For NbS (NiAs type), I searched for the biaxial strain in the (0001) plane that gives a maximum zone-centre phonon frequency without LO shift of 381 cm⁻¹, within 1 cm⁻¹. The runs used PBEsol in SIESTA. At the moment the only settings I can compute are 0, +1, +2 and +3 %.

Starting at 0 %, I got 397 cm⁻¹. Since the first run already used a setting at the end of the range, there was nowhere to go but back. Its value had been too high. I moved to +1 %. That run gives 391 cm⁻¹. A straight line through the last two runs reaches the target at about +2.7 %. The nearest available setting is +3 %, which gives 381 cm⁻¹. That result meets the target within the tolerance. No further runs are needed.

I have put every run in the table below, in order.

```
strain (%)  max. phonon at Γ, no LO shift (cm⁻¹)
0                                            397
1                                            391
3                                            381
```